Which pressure gives SnPbSb2 (R3m) the right lattice parameter c

We want to find the pressure at which SnPbSb2 (R3m) has a lattice parameter c of 27.9090 Å, give or take 0.0200 Å. To get there, we run PBE+D3(BJ) in VASP. We can only run it at 0, 1, 2 and 3 GPa, so those are the settings to pick from.

We start at 0 GPa and get 28.1432 Å. The value so far is too high, and we know that pressure usually shortens the lattice parameters. That points us to 1 GPa, which gives 27.9214 Å. That lands inside the tolerance around the target of 27.9090 Å, so we stop.